To find the pressure at which H2C6S2I2O (P-1) attains a lattice parameter c of 9.57 Å, within 0.02 Å, we performed a series of r2SCAN+D4 calculations with the unnamed code. Since runs are possible only at 0, 1.5, 3 and 4.5 GPa, the answer is restricted to these values.

The first calculation, at 3 GPa, gives 9.45 Å. It is known that pressure usually shortens the lattice parameters. As the current result was too low, this pointed to 0 GPa as the next setting, and the run there gave 9.79 Å. The straight line defined by the last two results crosses the target at approximately 1.9 GPa, so the next run was made at 1.5 GPa, the nearest available setting. It yields 9.57 Å. This is close enough to the target of 9.57 Å to fall within the tolerance, which ended the search.